### Si3GeC2 (I-4m2): solving for the thickness of a film with (100) faces that yields a given work function

This search looks for the thickness of a film with (100) faces that brings the work function of Si3GeC2 (I-4m2) to 4.657 eV within 0.010 eV, using CP2K with PBE. We started from structures that had been relaxed with PBEsol. Only the following settings are available for runs: 4.9, 6.5, 8.1 and 9.8 Å.

We start at 4.9 Å and get 5.040 eV. With the first run at the end of the range already too high, every remaining candidate lies on one side. The workflow picks 6.5 Å and obtains 4.655 eV. This meets the target within the tolerance. The search took two runs in total.